### Finding the strain along [100] under uniaxial stress that gives Mg2SiGeN4 (Pc) a chosen uniaxial stress

The task is to find the strain along [100] under uniaxial stress at which Mg2SiGeN4 (Pc) has a uniaxial stress of -3.1 GPa, within 0.6 GPa, using LDA in CP2K. The choice is limited to -2, -1, +1 and +2 %, since runs are possible only there.

Starting at -2 %, the value is -5.5 GPa. The value so far is too low. Since more stretching needs more tensile stress, the next setting is -1 %, which gives -2.8 GPa. That lies close enough to the target of -3.1 GPa, and the search stops here. By interpolation, the value -3.1 GPa itself lies at about -1.11 %.